I searched 12 titanium-doped crystals for a maximum gap near the Fermi level of 0.486 eV, with a tolerance of 0.100 eV, calculating one candidate at a time with r2SCAN in the unnamed plane-wave code. For each candidate, the distance to the site's neighbours is known from earlier calculations and is shown below.

\begin{tabular}{lrrr}
\hline
candidate & crystal structure & defect & mean distance to neighbours (Å) \\
\hline
CdSiP2 & I-42d & Ti-doped, cell of 40 atoms & 2.494 \\
GaIn3P4 & Cm & Ti-doped, cell of 32 atoms & 2.439 \\
SrBi2O6 & P-31m & Ti-doped, cell of 27 atoms & 1.972 \\
AlGaBi2O6 & R3 & Ti-doped, cell of 40 atoms & 2.163 \\
Y2ScInN4 & I-4m2 & Ti-doped, cell of 32 atoms & 2.220 \\
CaF2 & fluorite & Ti-doped, cell of 48 atoms & 2.278 \\
Ca2VO3 & C2/m & Ti-doped, cell of 48 atoms & 2.216 \\
Al5In3N8 & Pm & Ti-doped, cell of 32 atoms & 2.016 \\
Ba2LaTaO6 & R-3 & Ti-doped, cell of 40 atoms & 1.980 \\
SrMoO4 & I4\_1/a & Ti-doped, cell of 24 atoms & 1.836 \\
Tl3AsSe3 & R3m & Ti-doped, cell of 28 atoms & 2.502 \\
InAg2BSe4 & I-4 & Ti-doped, cell of 32 atoms & 2.479 \\
\hline
\end{tabular}

I chose the next candidate using a trend from earlier results: for titanium-doped crystals, a larger distance to the site's neighbours mostly means a smaller maximum gap near the Fermi level.

1. The first candidate is Ti-doped SrMoO4, and its maximum gap near the Fermi level comes out as 3.009 eV.
2. This is too high, so a crystal with a larger distance to the site's neighbours is next: Ti-doped AlGaBi2O6, with 2.163 Å. It gives 2.156 eV.
3. Since the value is too high, the next choice is Ti-doped InAg2BSe4, whose distance to the site's neighbours is larger at 2.479 Å. The result is 0.545 eV.

Ti-doped InAg2BSe4 meets the target with 0.545 eV, after three runs.